## Screening of crystals of space group Cmcm for a prescribed formation energy

Among 13 crystals of space group Cmcm, a crystal with a formation energy of -1.0928 eV/atom (tolerance 0.1000 eV/atom) is sought. Each candidate is calculated separately with PBEsol in Quantum ESPRESSO.

The candidates and their volume per atom, as obtained in earlier calculations:

| candidate | volume per atom (Å³) |
|---|---|
| CsCuO | 25.24 |
| CsSrCl3 | 33.20 |
| MgZr2O5 | 13.38 |
| HfSi2 | 15.92 |
| LaAu | 26.61 |
| MgHf2O5 | 13.20 |
| Al2O3 | 8.14 |
| Al2SiO5 | 9.32 |
| TiPO4 | 10.63 |
| MgTi2O5 | 11.31 |
| NaBBr4 | 30.07 |
| ZrSi | 17.22 |
| VGaO4 | 11.49 |

Among crystals of space group Cmcm, a larger volume per atom has mostly gone with a higher formation energy in earlier results. The next candidate is chosen on this basis.

Starting with VGaO4, the calculation yields a formation energy of -2.1885 eV/atom.

To raise the result, ZrSi is chosen, whose volume per atom is larger (17.22 Å³). Its value is -1.0296 eV/atom.

This crystal is the one sought, and the search ends.